# Finding the strain along [001] under uniaxial stress that gives ZrHfO4 (I4_1/a) a chosen density

We look for the strain along [001] under uniaxial stress that brings the density of ZrHfO4 (I4_1/a) to 8.177 g/cm³, within 0.007 g/cm³, using PBE calculations in VASP. The accessible settings are limited to -1, -0.5, 0, +0.5 and +1 %.

The first run, at 0 %, gives 8.111 g/cm³. So far the value is too low, and stretching a crystal usually lowers its density. Hence the next run uses -0.5 %. Result: 8.143 g/cm³. A linear estimate from the last two runs gives about -1.03 %. The next run uses the nearest setting, -1 %, and gives 8.176 g/cm³. This matches the target of 8.177 g/cm³ within the tolerance, so the search ends after three runs.